At which biaxial strain in the (001) plane does the density of NaCuS (P4/nmm) reach 3.83 g/cm³, within 0.01 g/cm³? We answer this with PET-MAD-S 1.6 calculations in UPET 0.3.1. Runs can be performed at 0, +1, +2 and +3 %, but not at any intermediate setting.

Starting at 0 %, we obtain 3.97 g/cm³. The value we have is too high, and stretching a crystal usually lowers its density. This places the next run at +2 %, which returns 3.87 g/cm³. A straight line through the last two runs reaches the target at about +2.8 %. The nearest available setting, +3 %, gives 3.82 g/cm³. This lies within the tolerance, which completes the search.

Here is the full list of runs, in the same order as they were made.

```
strain (%),density (g/cm³)
0,3.97
2,3.87
3,3.82
```